# Worked example: the strain along [100] under uniaxial stress at which Co4Pd (Cmcm) reaches a given transverse strain

We wish to know the strain along [100] under uniaxial stress at which the transverse strain of Co4Pd (Cmcm) comes to −1.0 %, give or take 0.1 %. Calculations with MEAM, carried out in LAMMPS 22 Jul 2025, will settle the question. The calculations can be carried out only at the following settings: -3, -1.5, +1.5 and +3 %.

A first calculation at −1.5 % yields 0.5 %. As the current value is too high and a crystal that is stretched in one direction usually shrinks across it, the search moves to +3 %. This gives −1.0 %. This meets the target of −1.0 % within the tolerance, and the search ends after two runs.